## Adjusting strain along [11-20] under uniaxial stress to set the maximum zone-centre phonon frequency without LO shift of LiNbS2 (P6_3/mmc)

The aim is to find the strain along [11-20] under uniaxial stress at which the maximum zone-centre phonon frequency without LO shift of LiNbS2 (P6_3/mmc) equals 311 cm⁻¹ to within 1 cm⁻¹. Calculations were performed with CHGNet 0.3.0 in the chgnet package. Calculations are available only at -3.6, -2.4, -1.2 and 0 %.

The initial calculation at 0 % yields 307 cm⁻¹. An end setting was used first and its value is too low. Only one side is left to search, and -2.4 % comes next, with 319 cm⁻¹. The last two results, connected by a straight line, meet the target at about -0.8 %. At -1.2 %, the closest available setting, the result is 311 cm⁻¹. The deviation from the target of 311 cm⁻¹ is within the tolerance, and the search ends after three runs.

The complete set of runs, in the order performed, is given in the following table.

```
strain (%)  max. phonon at Γ, no LO shift (cm⁻¹)
0                                            307
-2.4                                         319
-1.2                                         311
```